### Screening sheets that contain bismuth for a chosen ionisation energy

The task is to find, among 10 sheets that contain bismuth, a crystal with an ionisation energy of 6.16 eV, give or take 0.04 eV. We compute the candidates one by one with rev-vdW-DF2 in Quantum ESPRESSO 7.5.

Here is the mean nearest-neighbour distance of each candidate, taken from earlier calculations.

```json
[
  {"candidate": "Bi2Te3", "form": "2 layers", "mean nearest-neighbour distance (Å)": 3.12},
  {"candidate": "AgBiP2Se6", "form": "2 layers", "mean nearest-neighbour distance (Å)": 2.35},
  {"candidate": "Bi2Se3", "form": "single layer", "mean nearest-neighbour distance (Å)": 2.91},
  {"candidate": "BiSbTe3", "form": "2 layers", "mean nearest-neighbour distance (Å)": 3.08},
  {"candidate": "PbBi2Te4", "form": "2 layers", "mean nearest-neighbour distance (Å)": 3.15},
  {"candidate": "GeBi2Te4", "form": "single layer", "mean nearest-neighbour distance (Å)": 3.04},
  {"candidate": "Bi2S3", "form": "3 layers", "mean nearest-neighbour distance (Å)": 2.79},
  {"candidate": "Bi3SbTe6", "form": "single layer", "mean nearest-neighbour distance (Å)": 3.07},
  {"candidate": "GeSnBi4Te8", "form": "2 layers", "mean nearest-neighbour distance (Å)": 3.06},
  {"candidate": "GeBiSbTe4", "form": "single layer", "mean nearest-neighbour distance (Å)": 3.02}
]
```

For sheets that contain bismuth, those with a larger mean nearest-neighbour distance mostly have a lower ionisation energy. We use this to choose the next candidate.

First candidate: GeBi2Te4, with 5.37 eV.

Below target. Bi2S3 has a smaller mean nearest-neighbour distance, 2.79 Å, and gives 6.23 eV.

Above target. Bi2Se3 has a larger mean nearest-neighbour distance, 2.91 Å, and gives 6.15 eV.

That matches 6.16 eV. The search ends after three runs.